Calculations in VASP 6.6.1 with LDA give the band gap of one candidate at a time. The search covers 10 crystals of space group Imm2 that contain nitrogen. The target is 1.29 eV, within 0.09 eV.

Each candidate has a known volume per atom. These values come from earlier calculations and are listed below.

```
candidate  volume per atom (Å³)
Ga3PN2                   13.523
P3N5                      9.099
WMo3N2                   11.748
WMo3N4                    9.836
Al3PN2                   12.845
B3PN2                     7.508
Si3Ge3N8                  8.949
ScAlGaN3                  9.496
Ta3N5                    11.189
LuScAlN3                 10.770
```

A rule from earlier results applies to crystals of space group Imm2 that contain nitrogen. Those with a larger volume per atom mostly have a smaller band gap. So the volume per atom guides the choice. The first candidate is P3N5. Its band gap comes out at 2.56 eV. That is too high. So a crystal with a larger volume per atom comes next: Ta3N5, whose volume per atom is 11.189 Å³. It gives 1.31 eV. It meets the tolerance. This crystal is the answer, found after two runs.